At which pressure does the lattice parameter c of ZrSi2O6 (C222) reach 5.91 Å, within 0.01 Å? To answer this I ran calculations with r2SCAN in VASP 6.6.1. Please keep in mind that the runs are restricted to 0, 1.5, 3, 4.5 and 6 GPa.

The calculation at 0 GPa, the first of the series, gave 6.00 Å. It is known that pressure usually shortens the lattice parameters. As the value was too high, the next run used 1.5 GPa, and the result was 5.98 Å. The last two runs, joined by a straight line, suggest about 6.8 GPa. At 6 GPa, the nearest setting available, the result was 5.92 Å. With this result the target is met within the tolerance, after three runs.

For completeness, the table below gives every run, in the order in which it was carried out.

| pressure (GPa) | c (Å) |
|---|---|
| 0 | 6.00 |
| 1.5 | 5.98 |
| 6 | 5.92 |